The question is which of 9 films that contain lanthanum has an ionisation energy of 6.57 eV, within 0.10 eV. I calculated the ionisation energy for one candidate at a time, with PBEsol in SIESTA.

I looked up the band gap for each candidate in earlier calculations. The table below lists them.

| candidate | crystal structure | film | band gap (eV) |
|---|---|---|---|
| LaTaO4(010) | C2/c | 5.7 Å | 4.050 |
| BaLaYHfO6(001) | – | 9 Å, Y at the surface | 3.594 |
| LaNbSi2O8(100) | I-4m2 | 6.9 Å | 2.534 |
| LaNiBi(110) | half-Heusler | 9.4 Å | 0.483 |
| La2LuYO6(11-20) | P3m1 | 7.5 Å | 3.283 |
| BaLaScHfO6(001) | – | 9 Å, Sc at the surface | 3.638 |
| LaCl3(10-10) | P6_3/m | 13.2 Å | 3.784 |
| KLaHf2O6(100) | I-42m | 8.5 Å | 3.604 |
| LaYO3(11-20) | P-3m1 | 3.8 Å | 3.220 |

Earlier results tell us something about films that contain lanthanum. When the band gap is larger, the ionisation energy is mostly higher too. I relied on that.

1. The first candidate is BaLaYHfO6(001). Its ionisation energy comes out as 4.60 eV.
2. The value is too low. Next came LaTaO4(010), with a larger band gap of 4.050 eV. That gives 6.54 eV.

That matches the target of 6.57 eV. The search ends with this crystal, after two runs.